Among 10 crystals of two elements, the search is for a crystal with a mean nearest-neighbour distance of 3.00 Å, allowing 0.02 Å. Each candidate's mean nearest-neighbour distance is computed in turn with EAM in LAMMPS.

As a guide, the following table gives the mean atomic mass of each crystal, already known.

```json
[
  {"candidate": "ZrTi3", "structure": "P6_3/mmc", "mean atomic mass (u)": 58.71},
  {"candidate": "AuPb4", "structure": "Ccce", "mean atomic mass (u)": 205.15},
  {"candidate": "Co11Pd3", "structure": "P3m1", "mean atomic mass (u)": 69.11},
  {"candidate": "FeCo9", "structure": "P-6m2", "mean atomic mass (u)": 58.62},
  {"candidate": "Ag2Pt", "structure": "I4/mmm", "mean atomic mass (u)": 136.94},
  {"candidate": "Pd3Pt", "structure": "Cu3Au type", "mean atomic mass (u)": 128.59},
  {"candidate": "Pd3Pt", "structure": "R-3m", "mean atomic mass (u)": 128.59},
  {"candidate": "TiMo7", "structure": "C2/m", "mean atomic mass (u)": 89.94},
  {"candidate": "CoAg3", "structure": "Cu3Au type", "mean atomic mass (u)": 95.64},
  {"candidate": "Al5Cu6", "structure": "C2/c", "mean atomic mass (u)": 46.93}
]
```

Earlier results for crystals of two elements show that those with a higher mean atomic mass mostly also have a larger mean nearest-neighbour distance, and this guides the choice among the candidates.

Calculated first, Pd3Pt (R-3m) has a mean nearest-neighbour distance of 2.74 Å. With the value below the target, AuPb4 is chosen for its higher mean atomic mass of 205.15 u. Its result is 2.99 Å. This crystal fulfils the requirement, and no further candidates need to be examined.